The strain along [100] under uniaxial stress at which YTaSi2O8 (I-4m2) reaches a set minimum direct gap

This section looks for the strain along [100] under uniaxial stress that gives YTaSi2O8 (I-4m2) a minimum direct gap of 3.491 eV, within 0.008 eV. All runs use PBE in VASP 6.6.1. Calculations are available only at -2, -1, 0, +1 and +2 %.

The starting point is -1 %. There the value is 3.530 eV.

The value so far is above the target. The direction of change is not yet known. A second run at +1 % gives 3.453 eV.

A linear estimate from the last two runs puts the target near 0.0 %. The closest setting that can be used is 0 %. The run there gives 3.491 eV.

This value is close enough to the target. The search is complete.

The following table repeats the runs from the text. Their order matches the order in which they were made.

| strain (%) | minimum direct gap (eV) |
|---|---|
| -1 | 3.530 |
| 1 | 3.453 |
| 0 | 3.491 |